We look for a surface energy of 1.0 J/m², within 0.1 J/m², among 9 films with (100) faces. Each candidate is calculated separately. The method is HSE06, the unnamed program. For each candidate, earlier calculations provide the mean nearest-neighbour distance. The following table collects them.

```
candidate         crystal structure    film  mean nearest-neighbour distance (Å)
Ag3AsS4(100)                 Pmn2_1  15.5 Å                                2.306
Ba2ZrO4(100)                 I4/mmm  10.4 Å                                2.229
ZnAlNO(100)                  Pca2_1  13.7 Å                                1.836
Zn4BeTe2Se3(100)               Imm2   8.1 Å                                2.411
BaAgSeF(100)                 P4/nmm   4.3 Å                                2.582
CdAg2SiS4(100)                I-42m   8.3 Å                                2.240
Zn4CdTe4Se(100)                Imm2   4.3 Å                                2.531
HfO2(100)                    P2_1/c  15.1 Å                                2.046
Zn3Hg2Se5(100)                 Imm2   4.1 Å                                2.429
```

For films with (100) faces, earlier results link mean nearest-neighbour distance and surface energy. Where the mean nearest-neighbour distance is larger, the surface energy is mostly lower. This helps us pick candidates.

Our first choice is Zn4BeTe2Se3(100). The calculated surface energy is 0.3 J/m².

The value is below the target. Next comes Ba2ZrO4(100), whose mean nearest-neighbour distance is smaller at 2.229 Å. The result is 0.9 J/m².

This crystal meets the target of 1.0 J/m². The search ends after two runs.